### The lattice parameter a of Sn (Pm-3m) as a function of pressure

At which pressure does the lattice parameter a of Sn (Pm-3m) come to 2.916 Å, within 0.005 Å? We answer this with calculations using PBEsol in GPAW 26.7.0. The settings available for the runs were 0, 2, 4 and 8 GPa, and no others.

The first run, at 0 GPa, gives 3.027 Å. The value so far is too high. Since pressure usually shortens the lattice parameters, the next setting should lie on the side that corrects this, so we try 2 GPa, which gives 2.993 Å. A straight line through the last two runs reaches the target at about 6.5 GPa. The nearest available setting is 8 GPa, which gives 2.918 Å. That is close enough to the target of 2.916 Å, and the search stops after three runs.